Here the search is over 8 crystals of two elements for a minimum direct gap of 3.7 eV, allowing 0.1 eV. The calculations are done one at a time with PW91 in SIESTA. The table below lists the volume per atom of each candidate, as known from earlier calculations.

| candidate | structure | volume per atom (Å³) |
|---|---|---|
| Mg2Ge | antifluorite | 22.35 |
| Mg3Sb2 | P-3m1 | 26.92 |
| AlN | wurtzite | 10.69 |
| AlSb | wurtzite | 30.54 |
| Ta2O5 | I4/mmm | 19.18 |
| Mg3As2 | P-3m1 | 21.98 |
| Si2Ge | P3m1 | 21.89 |
| Mg3P2 | P-3m1 | 20.11 |

For crystals of two elements, earlier results show that those with a larger volume per atom mostly have a smaller minimum direct gap. That helps decide which candidate to try next. For the first calculation I took Si2Ge. The result is 1.0 eV. That is too low, so the next candidate should have a smaller volume per atom: AlN, with 10.69 Å³. It gives 4.2 eV. Too high, so the next choice is Ta2O5, whose volume per atom is larger at 19.18 Å³. The result is 1.6 eV. After three runs, the search ends without a match. Going by the results so far and the rule that guided the search, the crystal we want should have a volume per atom between 10.69 Å³ and 19.18 Å³, but none of the candidates left untried falls in that range. The closest result was that of AlN, at 4.2 eV.